# Finding the volume per atom at which Zn (Pm-3m) reaches a target pressure

At which volume per atom does the pressure of Zn (Pm-3m) reach -1.1 GPa, within 0.5 GPa? Runs with revPBE in the unnamed code answer this. Runs are restricted to 16.605, 17.359, 17.877, 18.869, 19.624, 20.378 and 21.133 Å³, and the search is confined to these settings.

First, 17.359 Å³: the run gives 4.4 GPa. It is known that a smaller volume means a higher pressure. Because the current value is too high, the next run used 17.877 Å³ and obtained 1.4 GPa. The last step went the right way but not far enough, so 18.869 Å³ comes next. It gives 0.0 GPa. The last two runs, joined by a straight line, point to about 19.65 Å³. At 19.624 Å³, the nearest available setting, the result is -1.4 GPa. That result is within the tolerance, and the search stops after four runs.